For GaIn2Sb3 (Cc), the task is to locate the share of In replaced by Al that gives a density of 4.764 g/cm³, with a tolerance of 0.040 g/cm³. The runs are done with PBE in VASP. We cannot choose the setting freely, because runs are possible only at 0, 25, 50, 75 and 100 %.

We start at 100 % and obtain 4.489 g/cm³. Since the first run, made at the end of the range, gave a value that was too low, every setting that could raise it lies on the same side. We take 75 % next and find 4.746 g/cm³. This agrees with the target within the tolerance, which concludes the search.